## Setting the pressure so that Al5NiCuPt2 (P3m1) has the required density

We seek the pressure at which Al5NiCuPt2 (P3m1) has a density of 6.974 g/cm³ (tolerance 0.010 g/cm³). The density is calculated with RPBE, using SIESTA 5.4.2. Only 0, 1.5, 3 and 4.5 GPa may be used as settings for the runs.

At 3 GPa the result is 7.153 g/cm³.

So far the result is too high, and pressure raises the density. This points to 1.5 GPa, where we obtain 7.062 g/cm³.

Linearly, the target would lie at about 0.0 GPa. The closest setting available is 0 GPa. It gives 6.968 g/cm³.

This falls within the tolerance, which ends the search.